Search for a target mean nearest-neighbour distance among crystals of three elements

To find which of 15 crystals of three elements had a mean nearest-neighbour distance of 2.1863 Å (tolerance 0.0300 Å), I calculated the mean nearest-neighbour distance candidate by candidate using GPAW 26.7.0 with PBEsol.

Here is the mean atomic mass for each candidate, which was known beforehand.

```
candidate                  mean atomic mass (u)
Ta3MoN4 (P-6m2)                            86.9
TaSbSe5 (I4mm)                             99.7
TaW2Mo2 (Cm)                              148.1
SrSiO3 (cubic perovskite)                  32.7
Co2NiPd (P4/mmm)                           70.7
NiIrSi (P-62m)                             93.0
In2GeTe4 (I-4m2)                          116.1
Ta3VC4 (R-3m)                              80.2
LaNiCu4 (Cmmm)                             75.3
NbAg2Rh (P4/mmm)                          102.9
Mn2PCl (Cm)                                44.1
Cu2AgAu (P4/mmm)                          108.0
ScAlN2 (P4/mmm)                            25.0
Y3ZnAg2 (P-3m1)                            91.3
MgCuS2 (C2/m)                              38.0
```

Earlier results for crystals of three elements showed that those with a higher mean atomic mass mostly had a larger mean nearest-neighbour distance, so I used that to guide the choice.

My first pick was NiIrSi, with a result of 2.3041 Å. Since the value was too high, I went for Ta3VC4, with a lower mean atomic mass of 80.2 u. It came out at 2.1770 Å. Since that was close enough to 2.1863 Å, this crystal was the one sought.